### Identifying a crystal with a specified density among crystals of space group Cmmm

Which of 10 crystals of space group Cmmm has a density of 2.266 g/cm³, within 0.200 g/cm³? Candidates are calculated one at a time with PBE in the unnamed plane-wave code. The mean atomic mass of each candidate is already known and is listed below.

```
candidate  mean atomic mass (u)
Cd                       112.41
HgSi4                     62.59
B2Se                      33.53
CdSn2O3                   66.30
HfSiO4                    45.10
NaBe6C3                   11.31
SbP5                      46.10
NaRh                      62.95
RbH3                      22.12
CaYB2                     37.65
```

Among crystals of space group Cmmm, a higher mean atomic mass has mostly gone together with a higher density in earlier results, and the choice was made accordingly.

The first candidate is NaBe6C3, with a density of 1.177 g/cm³. The value is below the target, and RbH3, with a higher mean atomic mass of 22.12 u, is tried next. It gives 2.155 g/cm³. The search ends here, as this crystal fits the target. In total, two runs were made.